## Selection of antimony-doped crystals by change in volume per atom

Among 13 antimony-doped crystals, one is sought whose change in volume per atom lies within 0.2 % of 20.6 %. Candidates are calculated one after the other, using PBEsol in VASP. The distances to the site's neighbours of the candidates come from earlier calculations. They are as follows.

| candidate | crystal structure | defect | mean distance to neighbours (Å) |
|---|---|---|---|
| WSiGe | I4mm | Sb-doped, cell of 27 atoms | 2.73 |
| CuRh2S4 | spinel | Sb-doped, cell of 28 atoms | 2.54 |
| GeC3O8 | C2 | Sb-doped, cell of 24 atoms | 2.03 |
| PbS2 | Ibam | Sb-doped, +1% biaxial strain in the (100) plane, cell of 24 atoms | 2.96 |
| SiC | zinc blende | Sb-doped, cell of 54 atoms | 2.32 |
| Mg2Zn2Te3Se | Pm | Sb-doped, +2% biaxial strain in the (001) plane, cell of 32 atoms | 2.72 |
| Cu3AsSe4 | I-42m | Sb-doped, cell of 32 atoms | 2.60 |
| La3AlC | Pm-3m | Sb-doped, cell of 40 atoms | 3.66 |
| SnO2 | Pa-3 | Sb-doped, cell of 24 atoms | 2.06 |
| Si7Ge | P3m1 | Sb-doped, cell of 32 atoms | 2.56 |
| SiGe2SnO8 | Imm2 | Sb-doped, cell of 36 atoms | 2.04 |
| Si3N4 | P31c | Sb-doped, cell of 28 atoms | 2.03 |
| SnC | P3m1 | Sb-doped, cell of 30 atoms | 2.16 |

Earlier data on antimony-doped crystals link the distance to the site's neighbours to the change in volume per atom. A larger distance to the site's neighbours there mostly means a smaller change in volume per atom. This directs the search. The first run is for Sb-doped SiC. Its change in volume per atom is 4.0 %. The result is below the target. The next candidate should have a smaller distance to the site's neighbours. Sb-doped GeC3O8, at 2.03 Å, gives 20.6 %. That is close enough to 20.6 %. This crystal is the one looked for.